A crystal with a set effective hole mass among crystals of space group Cm

Looking among 9 crystals of space group Cm for an effective hole mass of 2.08 mₑ within 0.08 mₑ. Effective hole mass is calculated for one candidate at a time, with WC in SIESTA 5.4.2. Each candidate already has a calculated band gap, listed below.

| candidate | band gap (eV) |
|---|---|
| MgZn2Al3Sb3Te3 | 1.4 |
| Cd4TeSe3 | 0.4 |
| Mg2ZnAl3Sb3Te3 | 1.4 |
| Al4In2As3P3 | 1.5 |
| Al6SbAs4P | 1.2 |
| Ta2O5 | 3.0 |
| Zn7Te5SeS | 1.1 |
| Al2Ga3Sb3P2 | 0.4 |
| Y2SiGeO7 | 4.3 |

In earlier results for crystals of space group Cm, the effective hole mass is mostly larger when the band gap is larger. This is used to pick candidates.

Beginning with Zn7Te5SeS, the result is 0.22 mₑ. The result is too low, so Ta2O5 follows, its band gap larger at 3.0 eV. Result 2.19 mₑ. To bring the result down, Al4In2As3P3 was tried, having a smaller band gap of 1.5 eV. It gives 0.23 mₑ. The search ended without a match after three runs. From the results so far and the search rule, the wanted crystal should have a band gap between 1.5 eV and 3.0 eV, but no untried candidate falls in that range. The closest result was that of Ta2O5, at 2.19 mₑ.